The question is at which strain along [010] under uniaxial stress the volume per atom of Al4GaInP6 (C222) reaches 21.18 Å³, within 0.01 Å³. Calculations with PBEsol in VASP answer it. The available settings are limited to -1.5, -0.75, 0, +0.75 and +1.5 %.

The first run is at 0 %. It gives 21.13 Å³. At this point the value is too low. The relevant fact is that stretching a crystal usually gives it more volume. This points to +1.5 % as the next setting. The run gives 21.24 Å³. A straight line through the two latest runs suggests about +0.68 %. The run is made at +0.75 %, the closest available setting. It gives 21.19 Å³. This value is close enough to 21.18 Å³. The search ends after three runs.